Matching a target formation energy within crystals of space group I4mm

Target: a formation energy of −0.3740 eV/atom, within 0.0800 eV/atom, among 11 crystals of space group I4mm. Candidates are computed in turn with PBEsol in SIESTA.

Each candidate's mean atomic mass is known beforehand and listed below.

| candidate | mean atomic mass (u) |
|---|---|
| CrAlMo | 58.3 |
| In2AuSn2 | 132.8 |
| VW3Si7Ge | 72.6 |
| GaIn6As2P5 | 76.0 |
| Cu2Au2BiSb | 142.0 |
| CaCuPbO4 | 53.5 |
| ScZr2HfCu4Si8 | 55.3 |
| Sr2Mn2ZnAs3 | 71.9 |
| Hf2Ti2NbN5 | 61.6 |
| CoNiPt | 104.2 |
| La4SnPb3O4 | 113.3 |

Among crystals of space group I4mm, those whose mean atomic mass is higher have mostly shown a higher formation energy in earlier results. The search uses this as a guide. CoNiPt comes first. Its formation energy is −0.0325 eV/atom. To come down, the next choice is GaIn6As2P5, whose mean atomic mass of 76.0 u is lower. It gives −0.0231 eV/atom. The result for GaIn6As2P5 moved away from the target, against the rule of thumb, so mean atomic mass is not all that counts. The search goes on. To come down, the next choice is Hf2Ti2NbN5, whose mean atomic mass of 61.6 u is lower. It gives −2.0249 eV/atom. From the last two results, a straight line points to a mean atomic mass near 73.5 u. VW3Si7Ge is nearest among those left, with 72.6 u, and gives −0.4293 eV/atom. This crystal is the one the search was looking for.